Searching single layers for a chosen ionisation energy

Among 14 single layers, we calculate the ionisation energy of one candidate at a time with HSE06@PBE in GPAW 26.7.0, looking for one within 0.1 eV of 5.2 eV. For the geometry, an earlier relaxation with rev-vdW-DF2 was used.

From previous calculations, the candidates have these values of band gap:

\begin{tabular}{lr}
\hline
candidate & band gap (eV) \\
\hline
CaCl2 & 7.6 \\
AsN & 2.8 \\
InI & 2.9 \\
TlF & 4.6 \\
Ge4TeSe3 & 1.3 \\
PbI2 & 3.3 \\
BN & 5.7 \\
GeSnTe2 & 1.1 \\
ZrSe2 & 1.3 \\
BAs & 1.2 \\
CdSnP2S6 & 2.6 \\
Sn2BiSb3Te8 & 0.9 \\
BP & 1.4 \\
LiH2NO3 & 4.5 \\
\hline
\end{tabular}

The choice is guided by a pattern seen earlier in single layers. Those whose band gap is larger mostly have a higher ionisation energy. PbI2 goes first, and its ionisation energy comes out at 6.8 eV. The result is above the target, so we turn to a crystal with a smaller band gap, namely GeSnTe2 (1.1 eV), which gives 4.6 eV. The last two results, joined by a straight line, reach the target at a band gap of about 1.7 eV. Among the remaining crystals, BP is nearest with 1.4 eV, giving 5.4 eV. The value lies above the target. A crystal with a smaller band gap should help, so BAs (1.2 eV) is next, giving 5.1 eV. With 5.1 eV, BAs is within range of 5.2 eV, and the search ends after four runs.